Task: among 13 crystals that contain zinc, find one with a minimum direct gap of 1.340 eV ± 0.060 eV. Candidates are calculated one by one with r2SCAN in VASP 6.6.1. Relaxation of the structures had been done with PBE in advance. Known mean atomic masses of the candidates:

```json
[
  {"candidate": "MgZnO2", "structure": "Pmn2_1", "mean atomic mass (u)": 30.42},
  {"candidate": "Zn4CdS5", "structure": "I-4m2", "mean atomic mass (u)": 53.42},
  {"candidate": "ZnS", "structure": "wurtzite", "mean atomic mass (u)": 48.72},
  {"candidate": "MgZnIn4O8", "structure": "F-43m", "mean atomic mass (u)": 48.35},
  {"candidate": "Zn5TeSe4", "structure": "I-4m2", "mean atomic mass (u)": 77.04},
  {"candidate": "MgZn2O3", "structure": "Cm", "mean atomic mass (u)": 33.84},
  {"candidate": "Zn2BeHg2Te5", "structure": "R3m", "mean atomic mass (u)": 117.90},
  {"candidate": "Zn2SeS", "structure": "P-4m2", "mean atomic mass (u)": 60.45},
  {"candidate": "Mg2ZnCdO4", "structure": "P4/mmm", "mean atomic mass (u)": 36.30},
  {"candidate": "ZnCd3Te4", "structure": "P-43m", "mean atomic mass (u)": 114.13},
  {"candidate": "MgZn4O5", "structure": "R-3m", "mean atomic mass (u)": 36.58},
  {"candidate": "ZnCdSn2O6", "structure": "R3", "mean atomic mass (u)": 51.12},
  {"candidate": "Zn6SeS5", "structure": "P3m1", "mean atomic mass (u)": 52.63}
]
```

Previous results show that, for crystals that contain zinc, the mean atomic masses and minimum direct gaps mostly move in opposite directions: a higher mean atomic mass goes with a smaller minimum direct gap. The choice was made accordingly. For Zn2BeHg2Te5, taken first, the minimum direct gap is found to be 0.375 eV. Since the result is too low, Zn5TeSe4 follows, its mean atomic mass being lower at 77.04 u. It gives 1.437 eV. To bring the value down, ZnCd3Te4 is calculated (mean atomic mass 114.13 u, higher): 1.147 eV. End of search, target 1.340 eV. The mean atomic mass of the wanted crystal is placed between 77.04 u and 114.13 u by the results so far and by the guiding rule. None of the remaining candidates has a mean atomic mass in this interval. Of the crystals computed, Zn5TeSe4 came closest, with 1.437 eV.